## Selecting films with (11-20) faces by their ionisation energy: a worked example

This search goes through 12 films with (11-20) faces to find one with an ionisation energy of 4.61 eV, within 0.05 eV. Candidates are calculated one by one with PBE+D3(BJ), using GPAW 26.7.0. All structures had first been relaxed with PBEsol. The properties were then calculated with another method. The table below lists the band gap for each candidate. These values come from earlier calculations.

| candidate | crystal structure | film | band gap (eV) |
|---|---|---|---|
| Ga2AsN(11-20) | R3m | 3.6 Å | 0.64 |
| SiGe2Pb(11-20) | R3m | 4.2 Å | 0.36 |
| MgZnSe2(11-20) | R3m | 6.1 Å | 2.34 |
| LuCuS2(11-20) | P3m1 | 7.6 Å | 1.73 |
| AlGaSbP(11-20) | P3m1 | 6.1 Å | 0.43 |
| Cd2SeS(11-20) | R3m | 4.2 Å | 2.23 |
| AlGa2P2N(11-20) | P3m1 | 5.5 Å | 0.60 |
| Cd2AsCl(11-20) | R3m | 6.6 Å | 1.32 |
| NaBiS2(11-20) | R-3m | 6.0 Å | 0.52 |
| NaSbTe2(11-20) | R-3m | 10.9 Å | 0.55 |
| MgZn2Te3(11-20) | P3m1 | 8.7 Å | 2.07 |
| GaInAsN(11-20) | P3m1 | 7.5 Å | 0.63 |

The choice is guided by earlier results for films with (11-20) faces. In these, the crystals with a larger band gap mostly also have a higher ionisation energy.

1. The first calculation is for NaSbTe2(11-20) and gives 4.51 eV.
2. The result is below the target. The next choice is a crystal with a larger band gap: Ga2AsN(11-20), at 0.64 eV. It gives 4.56 eV.

The value is within the tolerance. This crystal is therefore the one sought, and the search ends after two runs.